I searched for the pressure that gives WS3 (P-42_1m) a lattice parameter a of 11.3198 Å, accepting a deviation of 0.0300 Å. All runs used optB88-vdW with CP2K 2026.2. No settings other than 0, 0.5, 1 and 2 GPa can be used for the runs.

At 2 GPa, the calculation gives 10.9407 Å. At this point the result is too low. It is known that pressure usually shortens the lattice parameters, so the search moves to 0.5 GPa. This gives 11.3295 Å.

This meets the target within the tolerance. The search is complete after two runs. If one interpolates between the runs, a value of exactly 11.3198 Å corresponds to about 0.537 GPa.